Using PET-OMAD-S in UPET 0.3.1, runs at several settings of the biaxial strain in the (0001) plane are made until the volume per atom of Zn2SiSnO6 (R3) lies within 0.020 Å³ of 10.377 Å³. The available settings are limited to 0, +0.8, +1.6 and +2.4 %.

The search begins at 0 %, with a result of 10.171 Å³. It is known that stretching a crystal usually gives it more volume. With the value so far too low, the search moves to +1.6 %, which yields 10.389 Å³. The result lies within the tolerance, so the search stops here.